Runs at different values of the number of layers were performed with r2SCAN+rVV10 in VASP in order to bring the band gap of PbI2 (P6_3mc) to 2.927 eV, within 0.010 eV. The geometries were not relaxed in these calculations but had been optimized earlier with r2SCAN+D3(BJ). Only the settings 1, 2, 3 and 4 layers could be sampled in the runs.

The initial run is performed at 3 layers and gives 2.729 eV. With the value too low and the direction of change not yet known, a second setting, 2 layers, is tried. This gives 2.822 eV. Since the last step was in the right direction but insufficient, the setting is moved on to 1 layer, giving 2.934 eV. The result therefore agrees with the target of 2.927 eV within the tolerance, so no further runs were made. In total, three runs were required.